Which of the crystals of space group Pmmm has the degree of spin polarisation near the Fermi level we are after?

The task is to find which of 9 crystals of space group Pmmm has a degree of spin polarisation near the Fermi level of 6 %, within 1 %. We shall calculate the degree of spin polarisation near the Fermi level with PW91 in FLEUR, taking one candidate after another. A separate method, PBEsol, was used to relax the crystal structures before these calculations were run.

Before we start, here is the mean atomic mass of each candidate, which is known in advance.

| candidate | mean atomic mass (u) |
|---|---|
| Fe2CoPt | 91 |
| Fe2CoNi4Pt | 75 |
| MnCoNi2 | 58 |
| Fe2CoNi2Pt3 | 109 |
| Fe2Ni2PdPt3 | 115 |
| Fe2NiPt | 91 |
| Fe2CoNi4Pd | 64 |
| ScZrVMn | 61 |
| Fe2PdPt | 103 |

Earlier results for crystals of space group Pmmm show that those with a higher mean atomic mass mostly have a higher degree of spin polarisation near the Fermi level. We use this to guide our choice. We start with Fe2Ni2PdPt3, whose degree of spin polarisation near the Fermi level comes out as 55 %. Since the value is too high, we look for a lower mean atomic mass. MnCoNi2 has 58 u, and its result is 6 %. That is within the tolerance. MnCoNi2 has the required value, 6 %, found in two runs.